Screening crystals of space group P4_2/mnm for a chosen value of the formation energy

Here the search runs over 10 crystals of space group P4_2/mnm, seeking a formation energy of -0.620 eV/atom within 0.040 eV/atom. We compute one candidate at a time, with PBEsol in VASP 6.6.1.

The candidates and their known mean atomic masses are as follows.

| candidate | mean atomic mass (u) |
|---|---|
| Na3AgO3 | 32 |
| AlP | 29 |
| ZrNi4As2 | 68 |
| Na3AuO3 | 45 |
| CdO | 64 |
| Ga3Os | 100 |
| WSe2 | 114 |
| HgS | 116 |
| Na3CuO3 | 26 |
| MgNb2O6 | 34 |

Among crystals of space group P4_2/mnm, a higher mean atomic mass has mostly gone together with a higher formation energy in earlier results, and we use this to choose.

We start with Na3AuO3, whose formation energy comes out as -1.129 eV/atom. The value is below the target, so we turn to a crystal with a higher mean atomic mass. For CdO, at 64 u, the result is -0.998 eV/atom. Since this falls short, we choose a candidate with a higher mean atomic mass, namely ZrNi4As2 (68 u). Its result is -0.619 eV/atom. That matches -0.620 eV/atom within the tolerance, so this crystal is the one sought, found after three runs.